**Setting the density of WMoO6 (Amm2) by varying the pressure**

Using MACE-MPA-0 in MACE, we search for the pressure at which the density of WMoO6 (Amm2) equals 5.45 g/cm³, give or take 0.01 g/cm³. Calculations are available only at 0, 1.5, 3, 4.5 and 6 GPa, so the answer has to be one of these settings.

A first calculation at 0 GPa yields 5.32 g/cm³. With the value too low, the relevant fact is that pressure raises the density. Accordingly the next run uses 3 GPa, giving 5.45 g/cm³. The result is therefore acceptable and no further runs are needed.